**Looking through crystals that contain carbon for a given bulk modulus**

Among 11 crystals that contain carbon, which one reaches a bulk modulus of 224.1 GPa within 9.0 GPa? The bulk modulus is calculated for a single candidate at a time, using r2SCAN in the unnamed code.

Before starting, we gather the formation energies of the candidates from earlier calculations, as shown in the table below.

```
candidate            formation energy (eV/atom)
Mg2C (antifluorite)                      0.1247
Hf2TaC3 (P-3m1)                         -1.0425
Ta4GeC3 (P-43m)                          0.0073
SnC (zinc blende)                        0.6957
MgBe7C4 (P-43m)                         -0.0951
RuW2MoC4 (Pmm2)                         -0.0287
HfNbC2 (P4/mmm)                         -0.9205
GeSn4C3 (P-43m)                          0.7592
Si7Ge4C (Cm)                             0.1873
Mo2AlC (P-6m2)                          -0.1120
WMoC (R3m)                              -0.0527
```

Previous results for crystals that contain carbon point to a simple trend, in which those with a higher formation energy mostly have a lower bulk modulus. The choice of candidates follows this trend. The first candidate is GeSn4C3, and its bulk modulus comes out as 102.7 GPa. To bring the result up, we choose Mg2C, whose formation energy is lower at 0.1247 eV/atom. The calculation gives 98.3 GPa. For Mg2C the result moved the wrong way, against the rule of thumb, which shows that the formation energy does not settle everything. The search continues. To bring the result up, we choose HfNbC2, whose formation energy is lower at -0.9205 eV/atom. The calculation gives 278.0 GPa. To bring the result down, we choose Mo2AlC, whose formation energy is higher at -0.1120 eV/atom. The calculation gives 222.9 GPa. So this is the crystal in question, and no further candidates need to be checked.